### Looking through crystals of space group P4/mmm that contain fluorine for a given band gap

The aim is to find, among 11 crystals of space group P4/mmm that contain fluorine, a crystal whose band gap is 2.48 eV within 0.30 eV. We calculate one candidate after another, using PBE in FLEUR. Before these calculations, the structures were relaxed with a different method, PBEsol.

The table below lists the known mean atomic mass of each candidate.

```
candidate  mean atomic mass (u)
RbKMg2F6                  28.72
Na2HF                     16.50
AlAg2F5                   42.21
ScHF2                     20.99
ScAgF4                    38.14
Ag4Cl3F                   69.60
YH2F                      27.48
CaMgF4                    23.40
Ag2ClF                    67.55
Pb2SbF                   138.79
BaSrF4                    50.16
```

For crystals of space group P4/mmm that contain fluorine, earlier results suggest that the band gap is mostly smaller where the mean atomic mass is higher. We let this guide the search. Starting with Pb2SbF, we get 0.00 eV. To bring the result up, we choose Ag4Cl3F, whose mean atomic mass is lower at 69.60 u. The calculation gives 0.65 eV. The result is below the target, so we pick a crystal with a lower mean atomic mass. AlAg2F5, at 42.21 u, gives 1.76 eV. From the last two results, a straight line reaches the target at a mean atomic mass of about 24.44 u. We take CaMgF4 (23.40 u), the nearest remaining candidate, and get 6.39 eV. A linear estimate from the last two results places the target near a mean atomic mass of 39.28 u. The closest remaining candidate is ScAgF4, at 38.14 u, which gives 2.41 eV. This crystal meets the target of 2.48 eV within the tolerance, which ends the search after five runs.